Setting the minimum direct gap of CaZnCl4 (single layer) by adjusting the biaxial strain in its plane

At what biaxial strain in its plane does CaZnCl4 (single layer) reach a minimum direct gap of 4.14 eV, to within 0.01 eV? Calculations with PBE in VASP answer this. Only the settings 0, +0.75, +1.5 and +3 % are available for runs.

Starting at 0 %, the result is 4.22 eV. The first run used the setting at one end of the range, and its value came out too high. That leaves only the settings on one side, so +1.5 % is tried next. It gives 4.14 eV. The run at +1.5 % gives 4.14 eV, which meets the target, so the search ends here after two runs.